### RbAu3Se2 (P-3m1): the strain along [0001] under uniaxial stress required for a specified minimum direct gap

Calculations with HSE06@PBE in GPAW were used to establish the strain along [0001] under uniaxial stress at which RbAu3Se2 (P-3m1) attained a minimum direct gap of 2.623 eV, with a tolerance of 0.004 eV. All crystal structures had been relaxed with PBE before these calculations. The grid of settings comprised -0.75, 0, +0.75 and +1.5 % only.

The first run, at 0 %, gave 2.648 eV.

The value was too high. To establish which way to proceed, a second run was carried out at +0.75 %, with the result 2.624 eV. With this result inside the tolerance, the search ended.